Which of 9 crystals of space group C222 has a volume per atom of 12.665 Å³, within 0.200 Å³? We calculate the volume per atom for one candidate at a time, with PBEsol in VASP 6.6.1.

For all candidates the mean atomic mass is known in advance. Here it is:

\begin{tabular}{lr}
\hline
candidate & mean atomic mass (u) \\
\hline
Ti2NbGe6 & 69 \\
Ti3WO8 & 38 \\
Sn9Pb3O16 & 69 \\
ZrHfTi2O8 & 41 \\
TiAl8Au3 & 71 \\
Ti2TaGe6 & 79 \\
Ti2VGe6 & 65 \\
ZrHfSi2Se8 & 80 \\
Zr2HfTaO8 & 56 \\
\hline
\end{tabular}

For crystals of space group C222, earlier results link the two properties: when the mean atomic mass is higher, the volume per atom is mostly larger. We choose candidates with this in mind. We start with Sn9Pb3O16. The result is 17.420 Å³. Above the target. Next comes ZrHfTi2O8, with a lower mean atomic mass of 41 u. It gives 12.670 Å³. This is within the tolerance of the target, and the search stops after two runs.